Locating a desired ionisation energy among films with (11-20) faces

This section looks among 12 films with (11-20) faces for one whose ionisation energy lies within 0.1 eV of 10.2 eV. Each candidate was calculated in turn with r2SCAN in VASP 6.6.1.

The table below lists the band gap of each candidate, taken from earlier calculations.

| candidate | crystal structure | film | band gap (eV) |
|---|---|---|---|
| GaInAsN(11-20) | P3m1 | 3.8 Å | 2.1 |
| In2SbP(11-20) | P3m1 | 4.4 Å | 1.9 |
| RbSbF6(11-20) | R-3 | 11.6 Å | 6.1 |
| LaSeF(11-20) | P6_3/mmc | 4.2 Å | 2.3 |
| Zn2SeS(11-20) | P3m1 | 9.7 Å | 2.7 |
| AlSb(11-20) | wurtzite | 6.5 Å | 0.9 |
| KInS2(11-20) | R-3m | 5.8 Å | 2.2 |
| NaYS2(11-20) | R-3m | 6.0 Å | 2.0 |
| ZnCdTeSe(11-20) | R3m | 8.6 Å | 1.9 |
| CaSb2O6(11-20) | P-31m | 5.3 Å | 2.8 |
| MgHgTe2(11-20) | R3m | 6.9 Å | 1.6 |
| LiSbO3(11-20) | R-3 | 5.2 Å | 2.5 |

In earlier results for films with (11-20) faces, those with a larger band gap mostly had a higher ionisation energy. I relied on this when choosing the next candidate. A first calculation for LaSeF(11-20) gave 6.2 eV. As the result was below the target, the next candidate needed a larger band gap. RbSbF6(11-20), with 6.1 eV, gave 10.2 eV. That places the crystal within the tolerance, and the search among the candidates ended there.